The runs below search 12 crystals of space group C2 for one with a maximum zone-centre phonon frequency without LO shift of 789.13 cm⁻¹, within 20.00 cm⁻¹. Candidates are taken in turn, and each is calculated with PET-OMAD-S in UPET 0.3.1. Earlier calculations give the mean nearest-neighbour distance of each candidate, and these values are listed in the following table.

```json
[
  {"candidate": "Zn4SiSn3As8", "mean nearest-neighbour distance (Å)": 2.44},
  {"candidate": "Si2GeSn3N8", "mean nearest-neighbour distance (Å)": 1.81},
  {"candidate": "In7As2P5", "mean nearest-neighbour distance (Å)": 2.56},
  {"candidate": "Sb4Te3Se3", "mean nearest-neighbour distance (Å)": 2.74},
  {"candidate": "CsRbGeI3Br3", "mean nearest-neighbour distance (Å)": 2.87},
  {"candidate": "Cu2NCl", "mean nearest-neighbour distance (Å)": 2.02},
  {"candidate": "TiNbSi3Ge", "mean nearest-neighbour distance (Å)": 2.56},
  {"candidate": "TiTaSi3Ge", "mean nearest-neighbour distance (Å)": 2.55},
  {"candidate": "TiVSi3Ge", "mean nearest-neighbour distance (Å)": 2.51},
  {"candidate": "Al2Cu2Se3S", "mean nearest-neighbour distance (Å)": 2.32},
  {"candidate": "Pb3As2O8", "mean nearest-neighbour distance (Å)": 1.89},
  {"candidate": "Sc4Te3Se3", "mean nearest-neighbour distance (Å)": 2.72}
]
```

In earlier results for crystals of space group C2, a lower maximum zone-centre phonon frequency without LO shift mostly appears together with a larger mean nearest-neighbour distance, and the search used this relation to decide which candidates to calculate.

The first candidate is TiVSi3Ge, which gives 426.15 cm⁻¹. Since the value lies below the target, the search moves to a smaller mean nearest-neighbour distance and takes Pb3As2O8 (1.89 Å), which yields 789.52 cm⁻¹. With this the search ended, since this crystal meets the target of 789.13 cm⁻¹, after two runs in total.